## Search over share of S replaced by Se for a target band gap of ZnS (zinc blende)

The task is to find the share of S replaced by Se at which ZnS (zinc blende) has a band gap of 1.30 eV, within 0.04 eV. The calculations use rev-vdW-DF2 in CP2K 2026.2. Results can be obtained at 0, 25, 50, 75 and 100 % only.

The first run is at 75 % and gives 1.18 eV. The value is too low. A single run gives no direction, so the next try is at 50 %. The result is 1.32 eV. At 50 %, the value of 1.32 eV meets the target of 1.30 eV. An exact value of 1.30 eV would lie at about 53.6 %, by interpolation between the runs.